The aim here is to find the biaxial strain in the (100) plane at which Si5GeN8 (I-4) has a mean nearest-neighbour distance of 1.7482 Å to within 0.0005 Å. We address this with PET-MAD-S 1.6 in UPET. Runs are available at 0, +0.75, +1.5 and +2.25 % and at no other settings.

Beginning at 0 %, we find 1.7449 Å.

The value so far is too low. Since stretching a crystal usually moves its atoms apart, the next run moved to +0.75 %, which gave 1.7481 Å.

This is close enough to 1.7482 Å to satisfy the tolerance, and the search stops at this point.